Among 15 crystals of space group R3m, find one with a minimum direct gap of 1.471 eV (tolerance 0.200 eV). Calculations: PBE+D3(BJ) in Quantum ESPRESSO 7.5, one candidate per run. Each candidate's mean nearest-neighbour distance, from earlier calculations:

```
candidate	mean nearest-neighbour distance (Å)
BiAsTeSe2	2.8075
Cd2TeSe	2.6833
Ga2PBr	2.5013
HgPbSe2	2.7183
RbNaBr2O8	1.8405
Bi2Te2Se	3.0246
SiGeN2	1.8203
RbNaI2O8	1.9188
RbNaCl2O8	1.6969
KSe3Cl	2.6341
Al2O3	1.8735
InSb3Se3S3	2.7367
NaHS	1.7546
Mg2AsI	2.6035
ZnCdTe2	2.6841
```

The choice uses a trend from earlier results for crystals of space group R3m: where the mean nearest-neighbour distance is larger, the minimum direct gap is mostly smaller. First up: KSe3Cl, giving 0.942 eV. Fell short. Next, Ga2PBr, whose mean nearest-neighbour distance is smaller at 2.5013 Å, gives 1.448 eV. So this one matches 1.471 eV, and the search ends here.